# Crystals that contain zinc: locating a target elastic constant C33

Among 12 crystals that contain zinc, the one sought has an elastic constant C33 of 102.1 GPa, allowing 7.0 GPa. Its elastic constant C33 is obtained candidate by candidate with MACE-MPA-0 in MACE. Earlier calculations give the formation energy of each candidate, as listed below.

\begin{tabular}{lr}
\hline
candidate & formation energy (eV/atom) \\
\hline
ZnCuSi2O6 (R3) & -2.05 \\
Mg3Zn2O5 (R-3m) & -2.27 \\
ZnCdSi2O6 (R3) & -2.19 \\
ZnGaCuIr (I-4m2) & -0.23 \\
Zn2HgS3 (P3m1) & -0.56 \\
Zn3Hg2Se4S (R3m) & -0.50 \\
MnZnAl9Mo (P-6m2) & -0.02 \\
ZnBePb2As4 (I-42m) & 0.00 \\
ZnAg2SiSe4 (I-4) & -0.40 \\
Sc4ZnCdO8 (R3m) & -2.93 \\
Zn4Te2SeS (P3m1) & -0.58 \\
Zn4Bi3Sb (P-6m2) & 0.09 \\
\hline
\end{tabular}

Within crystals that contain zinc, earlier results link a higher formation energy to a lower elastic constant C33 in most cases, which guides the choice of candidates. The first candidate is Zn2HgS3, with an elastic constant C33 of 119.0 GPa. Since the result exceeds the target, ZnAg2SiSe4 follows, its formation energy being higher at -0.40 eV/atom. The result is 52.8 GPa. The value is below the target. A candidate with a lower formation energy, Zn3Hg2Se4S at -0.50 eV/atom, gives 98.8 GPa. This crystal matches the target of 102.1 GPa and is the one that was looked for. The search ends after three runs.